### Finding the strain along [001] under uniaxial stress that sets the density of GaIn3Se4 (Cmmm)

Which strain along [001] under uniaxial stress brings the density of GaIn3Se4 (Cmmm) to 5.925 g/cm³? We accept results within 0.005 g/cm³. Each run is done with MACE 0.3.16 at the MACE-MPA-0 level. Runs can be done at -1.5, 0, +1.5 and +3 % and nowhere else. Any answer has to come from one of these settings.

The search begins at +1.5 %, with a result of 5.938 g/cm³. The search stands at a value that is too high. It is known that stretching a crystal usually lowers its density. Following that, the next setting is +3 %. It gives 5.913 g/cm³. No setting reaches the target of 5.925 g/cm³. The results for +1.5 % and +3 % lie on either side of it. Neither is within the tolerance. The closest is +3 %, with 5.913 g/cm³. A straight line between the two results reaches the target at about +2.3 %.